Which strain along [100] under uniaxial stress gives Al2SeS (Pmn2_1) a minimum direct gap of 2.519 eV within 0.005 eV? Calculations with HSE06@PBE in GPAW 26.7.0 answer this. Before these calculations, the structures were relaxed with PBE. Only -1.6, -0.8, 0, +0.8 and +1.6 % can be used as settings for the runs.

At +1.6 %, the first calculation yields 2.425 eV.

Too low a value from the first run, made at the outermost setting, leaves one side to search. Running 0 % next yields 2.479 eV.

The direction is right, so the search continues further, to −0.8 %, and obtains 2.500 eV.

A straight line through the last two results puts the target near −1.52 %. We run the nearest available setting, −1.6 %, and get 2.520 eV.

With the result this close to 2.519 eV, within the tolerance, no further runs are needed. The search took four runs.